The task in this entry is to find the pressure at which the mean nearest-neighbour distance of LaYGa4Pt4 (P4mm) comes to 2.60 Å, with a tolerance of 0.01 Å. I use PBEsol in the unnamed code. Calculations can be done at 0, 4, 8, 12 and 16 GPa and at no other settings.

The first run, at 0 GPa, gives 2.62 Å. The value so far is too high. Since pressure usually brings the atoms closer together, I move to 4 GPa, which gives 2.60 Å. This result lies close enough to 2.60 Å, and the search ends after two runs.